# Searching films with (001) faces that contain molybdenum for a chosen density of states near the Fermi level

Among 10 films with (001) faces that contain molybdenum, we search for one with a density of states near the Fermi level of 0.78 states/eV per atom, within 0.02 states/eV per atom, calculating each candidate in turn with PBEsol in GPAW 26.7.0.

Earlier work has calculated the mean nearest-neighbour distance for all candidates. The table lists them.

```
candidate,crystal structure,film,mean nearest-neighbour distance (Å)
ZrMoC2(001),–,"9 Å, Mo at the surface",2.110
Co2MoB4(001),Immm,18.5 Å,1.925
WMoSi4(001),I4_1/amd,15.6 Å,2.561
Ag2Mo3(001),–,"8 Å, Ag at the surface",2.742
MoGe2(001),I4/mmm,8.2 Å,2.649
W2Mo(001),I4/mmm,18.9 Å,2.684
Ru2W4Mo3(001),–,"14 Å, Ru at the surface",2.632
AlMoB(001),Cmcm,10.8 Å,2.142
Ni2Mo(001),Immm,15.2 Å,2.509
TiMoSi4(001),P2/c,5.9 Å,2.456
```

In earlier results for films with (001) faces that contain molybdenum, candidates whose mean nearest-neighbour distance is larger mostly have a density of states near the Fermi level that is higher. This guides which one the search tries.

The first candidate is Ru2W4Mo3(001), and its density of states near the Fermi level comes out at 0.75 states/eV per atom. The result falls short. The next candidate, W2Mo(001), has a larger mean nearest-neighbour distance of 2.684 Å and yields 0.79 states/eV per atom. That matches the target of 0.78 states/eV per atom, and the search ends after two runs.